Candidates are drawn from 14 crystals of space group P3m1 that contain sulfur, and for each in turn the density is calculated with r2SCAN+rVV10 in the unnamed code. The aim is a value of 7.362 g/cm³, within 0.200 g/cm³. The mean atomic mass of each candidate is already known and is listed below.

| candidate | mean atomic mass (u) |
|---|---|
| CdHgS2 | 94.28 |
| Hf4Te3Se3S2 | 116.48 |
| Ti2VSe2S4 | 48.10 |
| Al4Se3S | 47.11 |
| Al8Te2Se3S3 | 50.26 |
| Sc2Ge2Se2S3 | 54.37 |
| AlBCS | 20.47 |
| Ga8Te2Se3S3 | 71.63 |
| In8MoSe6S | 95.02 |
| ScGe2SbS5 | 52.48 |
| HgGeS | 101.76 |
| In8Te2Se3S3 | 94.18 |
| TaWSe2S2 | 97.81 |
| Pt4SeS3O4 | 84.96 |

The choice is guided by earlier results for crystals of space group P3m1 that contain sulfur, in which a higher mean atomic mass is mostly accompanied by a higher density. Starting with CdHgS2, one obtains 6.181 g/cm³. The value lies below the target, so Hf4Te3Se3S2, whose mean atomic mass of 116.48 u is higher, is calculated next, giving 7.284 g/cm³. As the value meets the target of 7.362 g/cm³ within the tolerance, the search ends with this crystal.